Problem: at which pressure does the lattice parameter a of SnTe (CsCl type) reach 3.77 Å, to within 0.01 Å? This is answered by calculations with WC in Quantum ESPRESSO. Calculations can only be run at the following settings: 0, 2, 4 and 8 GPa.

We start at 0 GPa and obtain 3.81 Å. At present the value is too high. It is known that pressure usually shortens the lattice parameters, so the search moves to 4 GPa. This gives 3.73 Å. A straight line through the two latest results meets the target near 2.0 GPa, so the next run is at 2 GPa: 3.77 Å. This falls within the tolerance, which ends the search.